Searching among crystals that contain sulfur for a crystal with a chosen elastic constant C11

The aim is to find which of 10 crystals that contain sulfur has an elastic constant C11 of 119 GPa, within 8 GPa, calculating one candidate at a time with SevenNet-0 in SevenNet. Each candidate's formation energy, taken from earlier calculations, appears in the following table.

```
candidate                  formation energy (eV/atom)
CaMnS2 (R3m)                                   -1.169
HfGeSO2 (P4/mmm)                               -1.713
MgZn6CdS8 (P-42m)                              -0.854
Zn2Be2SeS3 (P3m1)                              -0.841
Al3GaCd4As4S4 (R3m)                            -0.573
MnCr4FeS8 (F-43m)                              -0.654
LaFeS3 (cubic perovskite)                      -1.161
GaIn2BiS6 (R3)                                 -0.439
Rb2Al2SO3 (R-3m)                               -2.241
LaTiSO2 (P4/mmm)                               -2.592
```

Guiding the choice is a rule from earlier results for crystals that contain sulfur: as formation energy rises, elastic constant C11 mostly falls.

Starting with GaIn2BiS6, the calculation gives 98 GPa. Too low. Next is Al3GaCd4As4S4, whose formation energy of -0.573 eV/atom is lower, with a result of 80 GPa. This moved away from the target. Clearly formation energy is not the only factor, as Al3GaCd4As4S4 shows, and the search continues. Since the result is too low, Zn2Be2SeS3 is chosen next for its lower formation energy of -0.841 eV/atom, and it gives 115 GPa. The search is complete after three runs, since this crystal meets the target.